# Target formation energy within a group of crystals of space group Imm2 that contain arsenic

Question: which of 12 crystals of space group Imm2 that contain arsenic has a formation energy of -0.20 eV/atom, within 0.02 eV/atom? The formation energy is calculated with PBE in CP2K 2026.2, one candidate at a time.

Volume per atom for each candidate, from earlier calculations:

| candidate | volume per atom (Å³) |
|---|---|
| Al2Ga3As3P2 | 22.6 |
| Ga2InSb2As | 30.0 |
| Ga2BSb2As | 23.9 |
| AlGa2Sb2As | 27.9 |
| AlGa3InAs5 | 25.0 |
| Ga3AsP2 | 22.0 |
| Al7As2P3N2 | 18.0 |
| Al3AsP2 | 21.8 |
| GaIn2AsP2 | 25.7 |
| In3SbAsP | 31.0 |
| Al3Sb2As | 27.9 |
| In3AsP2 | 27.7 |

The choice follows a trend seen in earlier results for crystals of space group Imm2 that contain arsenic. There, a larger volume per atom mostly means a higher formation energy.

Run 1 is Ga3AsP2. Its formation energy comes out as -0.42 eV/atom.

Too low. Next is a crystal with a larger volume per atom, GaIn2AsP2 at 25.7 Å³. Result: -0.30 eV/atom.

This is too low. The next candidate is In3AsP2, whose volume per atom is larger, at 27.7 Å³. It gives -0.25 eV/atom.

A straight line through the last two points meets the target near a volume per atom of 29.7 Å³. Among those left, Ga2InSb2As is nearest with 30.0 Å³. Its result is -0.19 eV/atom.

This is the crystal searched for. The search ends.